Crystals that contain titanium: selection of a crystal with a given maximum zone-centre phonon frequency without LO shift

A crystal with a maximum zone-centre phonon frequency without LO shift of 716.29 cm⁻¹, within a tolerance of 10.00 cm⁻¹, is sought among 8 crystals that contain titanium. Calculations are performed one crystal at a time, with SevenNet-0 in SevenNet 0.13.0.

For each candidate, the mean nearest-neighbour distance has been obtained in earlier calculations. These values are listed here.

| candidate | mean nearest-neighbour distance (Å) |
|---|---|
| ScTiCo4 (F-43m) | 2.5186 |
| Ti6AlN7 (C2/m) | 2.0792 |
| KLaTi2O6 (Pmm2) | 2.0664 |
| HfTiPb2Se6 (Pmm2) | 2.5795 |
| Ti4CrFe2Ir (R3m) | 2.5511 |
| HfTiSiGe (Pm) | 2.5773 |
| Mg2TiSiO6 (R3) | 1.8738 |
| ScTiAl2O6 (R3) | 1.9260 |

In earlier results for crystals that contain titanium, the mean nearest-neighbour distance and the maximum zone-centre phonon frequency without LO shift mostly move in opposite directions: a larger mean nearest-neighbour distance goes with a lower maximum zone-centre phonon frequency without LO shift. This trend is used in selecting the next candidate.

A first calculation for ScTiAl2O6 gave a maximum zone-centre phonon frequency without LO shift of 652.04 cm⁻¹.

To bring the value up, the next pick had a smaller mean nearest-neighbour distance. It was Mg2TiSiO6, whose mean nearest-neighbour distance was 1.8738 Å, and the result was 715.35 cm⁻¹.

The value falls within the tolerance, so the search was stopped at this crystal.